# Screening crystals of space group P3m1 by effective hole mass

The target is an effective hole mass of 0.30 mₑ, with a tolerance of 0.02 mₑ. There are 16 crystals of space group P3m1 to choose from. Each effective hole mass comes from an mBJ calculation in VASP. The crystal structures were relaxed with PBEsol before these calculations. Earlier calculations give the band gap for every candidate. They are listed here.

| candidate | band gap (eV) |
|---|---|
| HgPbS2 | 1.6 |
| Ga2InN3 | 1.5 |
| Zn2HgTeSe2 | 1.1 |
| Zn2CdTeSe2 | 1.9 |
| GaAlP2 | 2.4 |
| MgPbS2 | 2.0 |
| Mg3ZnSe2S2 | 3.6 |
| GaBN2 | 4.2 |
| Mg2Zn3CdSe6 | 2.5 |
| InBN2 | 1.5 |
| Zn2BeSeS2 | 3.3 |
| AlBN2 | 5.7 |
| Cd2HgTe2Se | 0.8 |
| GaAl3As4 | 1.9 |
| MgCdSe2 | 2.7 |
| Hf2TiPb3O9 | 3.4 |

Earlier results for crystals of space group P3m1 show a trend. Those with a larger band gap mostly have a larger effective hole mass. This trend guides the choice of candidates. The search starts with Zn2CdTeSe2. The result is 0.36 mₑ. This lies above the target. Next is Ga2InN3, whose band gap is smaller, at 1.5 eV. Its result is 0.50 mₑ. The result for Ga2InN3 moved away from the target, against the rule of thumb. So the band gap is not all that counts. The search goes on. Since the result is too high, the search turns to Cd2HgTe2Se, whose band gap is smaller at 0.8 eV. Its result is 0.21 mₑ. The last two results, joined by a straight line, suggest a band gap of about 1.0 eV. Zn2HgTeSe2 is nearest among those left, at 1.1 eV. It gives 0.28 mₑ. This crystal meets the target. No further candidates were checked.